Using SevenNet with SevenNet-l3i5, we calculate the transverse speed of sound of one candidate at a time until one of the 12 crystals that contain strontium comes within 0.090 km/s of 3.839 km/s.

For every candidate we already know the mean atomic mass, as the following table shows.

| candidate | structure | mean atomic mass (u) |
|---|---|---|
| Sr3HfTi2O9 | P-3m1 | 45.41 |
| BaSrZr2O6 | P4/mmm | 50.34 |
| Sr2HfSnO6 | P4/m | 56.84 |
| Sr2Li2AlSn | P6_3mc | 55.80 |
| SrTi2PbO6 | Fm-3m | 48.65 |
| SrCa2As2 | P-3m1 | 63.52 |
| Sr3LiSbO6 | R-3c | 44.32 |
| Sr2TaRuO6 | C2/m | 55.33 |
| SrCaZr2O6 | Imm2 | 40.61 |
| SrCa2Sb2 | P-3m1 | 82.26 |
| Na2SrCdSb2 | Pmc2_1 | 81.59 |
| RbSrFe4As4 | C2/m | 69.62 |

Earlier results for crystals that contain strontium show that those with a higher mean atomic mass mostly have a lower transverse speed of sound. We use this to guide the choice.

For Sr3LiSbO6, our first candidate, the calculation gives 3.008 km/s.

Too low. We therefore choose SrCaZr2O6, with a lower mean atomic mass of 40.61 u, and obtain 3.859 km/s.

This crystal is the one we were looking for, since its result lies within the tolerance of the target.